This search goes through 13 crystals of space group R3m to find one with a density of 5.654 g/cm³ within 0.100 g/cm³. The calculations use rVV10 in the unnamed plane-wave code, one crystal at a time.

Known values of the mean atomic mass for the candidates are collected in this table.

| candidate | mean atomic mass (u) |
|---|---|
| SnBiSbSe4 | 109.33 |
| GaBSbN | 54.08 |
| LuSnPBr | 101.14 |
| AlGaSbN | 58.12 |
| HgSnTeSe | 131.47 |
| AuBiPCl | 118.09 |
| ReSeS | 99.08 |
| InSbSe3 | 94.70 |
| ZnSnTeSe | 97.67 |
| BP | 20.89 |
| TiHgSnTe4 | 125.37 |
| CdSnTeSe | 109.42 |
| NbSeS | 67.98 |

The choice of candidates is guided by earlier results for crystals of space group R3m, in which a higher mean atomic mass mostly came with a higher density. For LuSnPBr, the first crystal calculated, the result is 5.986 g/cm³. Since the value is too high, the next candidate is InSbSe3, with a lower mean atomic mass of 94.70 u. Its result is 5.748 g/cm³. This is the crystal that was looked for, so the search ends here.